## Which share of Ga replaced by Al gives Ga3Tl3TeSe5 (Cm) the wanted formation energy

At which share of Ga replaced by Al does the formation energy of Ga3Tl3TeSe5 (Cm) reach -0.55 eV/atom, within 0.01 eV/atom? r2SCAN+D3(BJ) calculations in VASP 6.6.1 answer this. The accessible settings are limited to 0, 33.3, 66.7 and 100 %.

At 66.7 %, the first run yields -0.52 eV/atom.

This is too high, and a single run does not show which way to go. A second run at 33.3 % gives -0.47 eV/atom.

A straight line through the two latest results meets the target near 87 %, so the next run uses 100 % and gives -0.55 eV/atom.

The result lies close enough to -0.55 eV/atom, within the tolerance, and the search is complete.